**Dependence of the Poisson's ratio of BP (zinc blende) on strain along [111] under uniaxial stress**

At which strain along [111] under uniaxial stress does BP (zinc blende) attain a Poisson's ratio of 0.1464, to within 0.0010? This was determined from PBEsol calculations performed with Quantum ESPRESSO. Calculations are available only at the following settings: -3, -2, -1 and 0 %.

The first run, at −3 %, gives 0.1495. Since the initial calculation was performed at the extreme setting and already exceeded the target, the search could continue in one direction only. The setting −2 % was examined next and yielded 0.1446. Between the neighbouring settings −3 % and −2 %, the computed values enclose the target of 0.1464, yet both lie outside the tolerance. The best available result is therefore that of −2 %, 0.1446. On linear interpolation, the target would be reached at approximately −2.4 %.